Sn2SeS (single layer): setting the lattice parameter a by share of S replaced by Te

Search log for Sn2SeS (single layer): which share of S replaced by Te gives a lattice parameter a of 4.300 Å, with a tolerance of 0.010 Å? Each point is a PET-OMAD-S calculation in UPET. Only 0, 25, 50, 75 and 100 % are available as settings for the runs.

First run at 100 %: 4.351 Å.

With the starting run at the edge of the range and its value too high, all remaining candidates lie on one side. Result for 50 %: 4.255 Å.

Fitting a straight line to the last pair of runs points to about 73 %. At 75 %, the nearest setting on offer, the result is 4.297 Å.

Close enough to 4.300 Å. Done after three runs.

The table below collects every run so far, in order of execution.

```
share replaced (%),a (Å)
100,4.351
50,4.255
75,4.297
```